# In-plane stress of AlAuRu3B7 (Pm) as a function of biaxial strain in the (001) plane

The question addressed here is at which biaxial strain in the (001) plane the in-plane stress of AlAuRu3B7 (Pm) comes to 4.73 GPa within 0.60 GPa. Calculations with PET-MAD-S 1.6 in UPET provide the answer. Runs can be carried out at -2, -1, +1 and +2 %, and at no other setting.

The first run, at -1 %, gives -2.89 GPa. It is known that more stretching needs more tensile stress. As the result so far is too low, the search moves to +1 %, where the value is 1.74 GPa.

A linear estimate from the last two results places the target near +2.3 %. The closest setting available, +2 %, yields 5.14 GPa. This satisfies the tolerance, which concludes the search.

The following table gives all runs in the order in which they were carried out.

| strain (%) | in-plane stress (GPa) |
|---|---|
| -1 | -2.89 |
| 1 | 1.74 |
| 2 | 5.14 |